The question is what pressure brings the volume per atom of Si (Ia-3) to 17.80 Å³, give or take 0.04 Å³. It is settled by SCC-DFTB calculations in DFTB+ 25.1. The choice is restricted to 0, 1.5, 3 and 4.5 GPa.

At 0 GPa, the first calculation gives 18.52 Å³.

So far the result is too high. It is known that pressure lowers the volume per atom. The search therefore moves to 1.5 GPa, which gives 18.25 Å³.

On a linear estimate the target lies at about 4.0 GPa. The nearest setting that can be used is 4.5 GPa. It gives 17.77 Å³.

The result is within the tolerance. The search is complete after three runs.